# Looking through crystals of space group Cm that contain oxygen for a given band gap

This entry records a search among 12 crystals of space group Cm that contain oxygen for a band gap of 4.08 eV, within 0.10 eV. I run RPBE in GPAW for one candidate at a time. Before these calculations I relaxed the structures with PBE.

Each candidate is listed with its mean atomic mass, known beforehand.

<table>
<tr><th>candidate</th><th>mean atomic mass (u)</th></tr>
<tr><td>ScGaO3</td><td>32.5</td></tr>
<tr><td>Sc3InO6</td><td>34.6</td></tr>
<tr><td>YGa2InO6</td><td>43.9</td></tr>
<tr><td>AlGa3O6</td><td>33.2</td></tr>
<tr><td>Zn3CdO4</td><td>46.6</td></tr>
<tr><td>AlGaIn2O6</td><td>42.2</td></tr>
<tr><td>ZrSiSn2O8</td><td>40.4</td></tr>
<tr><td>Sc2HfSiO7</td><td>37.1</td></tr>
<tr><td>ZrHfPb2O6</td><td>78.0</td></tr>
<tr><td>Al3InO6</td><td>29.2</td></tr>
<tr><td>ZnCdPb4O6</td><td>91.9</td></tr>
<tr><td>Sc2TiSiO7</td><td>25.3</td></tr>
</table>

Earlier results for crystals of space group Cm that contain oxygen show that those with a higher mean atomic mass mostly have a smaller band gap. I use this to guide the choice.

Starting with AlGa3O6, I obtain a band gap of 2.53 eV. Too low, so I move to a lower mean atomic mass and pick Sc2TiSiO7 (25.3 u). The result is 4.04 eV. This crystal meets the target within the tolerance, and I stopped after two runs.